# Setting the maximum atomic spin moment of CrWN2 (P-6m2) through the biaxial strain in the (0001) plane

The biaxial strain in the (0001) plane is sought at which the maximum atomic spin moment of CrWN2 (P-6m2) reaches 1.13 μB, within 0.02 μB. This is answered by calculations with revPBE in SIESTA 5.4.2. The crystal structures were relaxed beforehand with PBEsol. This is a different method. No settings other than -1.5, -1, -0.5 and 0 % can be used for the runs.

A first run at -1.5 % gives 0.74 μB.

Too low a value was returned by the first run. That run had been made at an extreme setting. For this reason the remaining candidates all lie on one side, and -1 % is taken next. The result is 0.88 μB.

By a linear estimate, about -0.11 % is needed. This is rounded to 0 %. There, 1.14 μB is obtained.

The result is close enough to 1.13 μB, and the search is complete.